Target: mean nearest-neighbour distance of ZrTiW2Si4 (Pmm2) equal to 2.592 Å (tolerance 0.001 Å). Varied: biaxial strain in the (100) plane. Method: PBE, CP2K. The data set contains runs at -0.5, 0, +0.5 and +1 % and at no other settings.

Starting value: 2.599 Å at 0 %. The current value is too high. Since stretching a crystal usually moves its atoms apart, the next setting is -0.5 %, which gives 2.592 Å. This value meets the target within the tolerance, and the search is finished after two runs.